At which biaxial strain in the (0001) plane does the mean nearest-neighbour distance of MgZn5O6 (R3) reach 1.9882 Å, within 0.0020 Å? We answer this with PBE calculations in VASP. The calculations are limited to a fixed set of settings, namely -2, -1, 0, +1 and +2 %.

We start at 0 %, which gives 1.9959 Å. It is well established that stretching a crystal usually moves its atoms apart. With the current value too high, the sensible next choice is −1 %, and it yields 1.9880 Å. With the result inside the tolerance around the target of 1.9882 Å, the search is complete.